## Crystals of three elements screened by density

We search 9 crystals of three elements for a crystal whose density is 7.690 g/cm³ to within 0.200 g/cm³. Each candidate is calculated separately with PET-OMAD-S, using UPET. The following table lists the candidates together with their known mean atomic mass.

| candidate | structure | mean atomic mass (u) |
|---|---|---|
| TiSnSe4 | Imma | 80 |
| Ti2PBr | P-6m2 | 52 |
| ScPb3Se4 | Pm-3m | 123 |
| Ti2CuRu | P4/mmm | 65 |
| AlIn4Sb5 | Cm | 110 |
| CsGeCl3 | cubic perovskite | 62 |
| Ti3AlC2 | P6_3/mmc | 32 |
| In4AsP3 | Cm | 78 |
| Si8GeSn | P1 | 42 |

For crystals of three elements, earlier results suggest that the density is mostly higher where the mean atomic mass is higher. We use this as a guide.

Starting with Ti3AlC2, we obtain 4.333 g/cm³. This is too low, so we move to a crystal with a higher mean atomic mass: AlIn4Sb5, with 110 u. It gives 5.447 g/cm³. The result is too low. Going to a higher mean atomic mass leads us to ScPb3Se4 (mean atomic mass 123 u), with a result of 7.720 g/cm³. The result is within the tolerance, so this is the crystal we were looking for.